The aim is to find which of 11 crystals of space group Pmmm that contain germanium has a formation energy of -0.394 eV/atom, within 0.090 eV/atom. The formation energy is calculated for one candidate at a time with PBE in SIESTA 5.4.2. The following table gives the known mean atomic mass of each candidate.

| candidate | mean atomic mass (u) |
|---|---|
| SiGePb2O8 | 53.6 |
| Hf4SiGeSn2O16 | 54.5 |
| Zr2HfTaGe4 | 104.1 |
| Ti2SiGe | 49.1 |
| SiGeSn2O8 | 38.8 |
| Hf2SiGeO8 | 48.8 |
| ZrHfGe2 | 103.7 |
| Zr2SiGeO8 | 34.3 |
| SiGe2SnO8 | 35.0 |
| LiLaGeP2 | 56.1 |
| ZrTaGe2 | 104.4 |

Earlier results for crystals of space group Pmmm that contain germanium show that those with a higher mean atomic mass mostly have a higher formation energy. This guides the choice of the next candidate.

The search starts with SiGeSn2O8, which gives -1.609 eV/atom.

The result is too low, so the next candidate has a higher mean atomic mass: LiLaGeP2, at 56.1 u. It gives -0.746 eV/atom.

Below target. Next is ZrHfGe2, chosen for its higher mean atomic mass (103.7 u), with the result -0.542 eV/atom.

To bring the value up, ZrTaGe2 is calculated next, with a higher mean atomic mass of 104.4 u. It yields -0.303 eV/atom.

Above target. Next is Zr2HfTaGe4, chosen for its lower mean atomic mass (104.1 u), with the result -0.425 eV/atom.

This is within the tolerance. The search ends after five runs with this crystal.